Search over biaxial strain in its plane for a prescribed maximum zone-centre phonon frequency without LO shift of Bi2Se3 (single layer)

Using CP2K with PBE, we determined which biaxial strain in its plane brings the maximum zone-centre phonon frequency without LO shift of Bi2Se3 (single layer) to 172.93 cm⁻¹, allowing a deviation of 0.70 cm⁻¹. Runs are available at 0, +1, +2 and +3 % and at no other settings.

We began at 0 %, which yields 177.51 cm⁻¹. Since the first run was made at an extreme setting and the value obtained was too high, the remaining settings all lie on one side. Of these, +1 % is the next, and it gives 173.16 cm⁻¹. As this falls within the tolerance, the search stops, having taken two runs in total.